The question here is which biaxial strain in the (001) plane brings the mean nearest-neighbour distance of GeC (zinc blende) to 1.984 Å, within 0.002 Å. I ran PBE in Quantum ESPRESSO to find it. The available runs cover -2, -1, 0, +1 and +2 % and nothing in between.

The run at 0 % comes out at 1.994 Å.

At this point the value was too high, and it is known that stretching a crystal usually moves its atoms apart. Following that, I tried -1 %, which gave 1.985 Å. That is within the tolerance, so I ended the search here after two runs.